A screen of crystals that contain ruthenium for a chosen density of states near the Fermi level

Among 11 crystals that contain ruthenium, we looked for one with a density of states near the Fermi level of 1.031 states/eV per atom, within 0.030 states/eV per atom. The density of states near the Fermi level was calculated with PBE in Elk, candidate by candidate. For each candidate, the mean atomic mass was known in advance. The table gives it.

| candidate | mean atomic mass (u) |
|---|---|
| SrRuN2 (P4/nmm) | 54.18 |
| AlRu2Mo (Heusler) | 81.27 |
| FeRu2Bi (Heusler) | 116.74 |
| TiRu (CsCl type) | 74.47 |
| Al2CoCuRu2 (P4/mmm) | 63.10 |
| HfRuN2 (P-6m2) | 76.89 |
| Al2CoRu (Heusler) | 53.49 |
| Al6CuRu2 (C2/m) | 47.51 |
| TiRu2Mo (P4/mmm) | 86.49 |
| AlRu2W (Heusler) | 103.24 |
| RuRe (R-3m) | 143.64 |

The choice followed earlier results for crystals that contain ruthenium. In these, the density of states near the Fermi level was mostly higher where the mean atomic mass was higher.

The first candidate was Al2CoRu. Its density of states near the Fermi level came out as 0.514 states/eV per atom. Too low. The next candidate needed a higher mean atomic mass. AlRu2W had 103.24 u and gave 1.024 states/eV per atom. This was the crystal we were looking for. The search stopped.